**Strain along [010] under uniaxial stress required for a given volume per atom of Zr4CuAg (C2/m)**

Question: at which strain along [010] under uniaxial stress does the volume per atom of Zr4CuAg (C2/m) reach 20.481 Å³, within 0.007 Å³? Calculations with r2SCAN in VASP 6.6.1 are used to answer it. For this search, runs are limited to 0, +0.75, +1.5 and +2.25 %.

The first run, at +0.75 %, gives 20.390 Å³. With the result too low, the search turns to the side indicated by physics: stretching a crystal usually gives it more volume. Accordingly, +1.5 % is run next and returns 20.438 Å³.

Fitting a straight line to the last two results puts the target near +2.17 %. The run is made at +2.25 %, the nearest available setting, and gives 20.485 Å³. The value is within the tolerance. The search ends.

The following table records each run in the sequence in which it was performed.

| strain (%) | volume per atom (Å³) |
|---|---|
| 0.75 | 20.390 |
| 1.5 | 20.438 |
| 2.25 | 20.485 |